## Choice of share of C replaced by B for a target lattice parameter a of V3WC4 (Pm-3m)

For V3WC4 (Pm-3m), the share of C replaced by B giving a lattice parameter a of 4.2263 Å (within 0.0010 Å) is determined by PET-OMat-S calculations in UPET 0.3.1. The available settings are limited to 0, 6.25, 12.5 and 25 %.

A first run at 6.25 % gives 4.2323 Å.

Too high, and the direction is not yet known. A probe at 0 % gives 4.2266 Å. The result meets the target of 4.2263 Å within tolerance, so the search stops here, after two runs.